Which pressure gives Sr2TiSnO6 (P4/mmm) the volume per atom I want

This page records a search for the pressure that brings the volume per atom of Sr2TiSnO6 (P4/mmm) to 12.606 Å³ (tolerance 0.030 Å³), using vdW-DF-cx in SIESTA. I have 0, 2.5, 5 and 7.5 GPa to choose from when setting up runs, and nothing in between.

I started at 0 GPa, which gives 12.803 Å³. The result so far is too high. Since pressure lowers the volume per atom, I moved to 5 GPa, which gives 12.458 Å³. The linear estimate from the last two points is about 2.9 GPa. I ran the closest available setting, 2.5 GPa, and got 12.623 Å³. This meets the target of 12.606 Å³ within the tolerance, and I stopped after three runs.

The table below lists every run from this page in the order they were done.

| pressure (GPa) | volume per atom (Å³) |
|---|---|
| 0 | 12.803 |
| 5 | 12.458 |
| 2.5 | 12.623 |